I want the pressure at which HgPbTe2 (R-3m) has a mean nearest-neighbour distance of 3.104 Å, to within 0.004 Å. To find it, I run r2SCAN calculations in VASP 6.6.1. Only the following settings can be computed: 0, 1, 2 and 4 GPa.

I start at 0 GPa, which gives 3.126 Å. So far the value is too high. From physics, pressure usually brings the atoms closer together. I therefore continue with 2 GPa, and the result is 3.085 Å. A linear estimate from the last two runs puts the target at about 1.1 GPa. I use the nearest setting, 1 GPa, and obtain 3.105 Å. With this I have met the target of 3.104 Å after three runs.

Here is the full list of runs, kept in the order I ran them.

| pressure (GPa) | mean nearest-neighbour distance (Å) |
|---|---|
| 0 | 3.126 |
| 2 | 3.085 |
| 1 | 3.105 |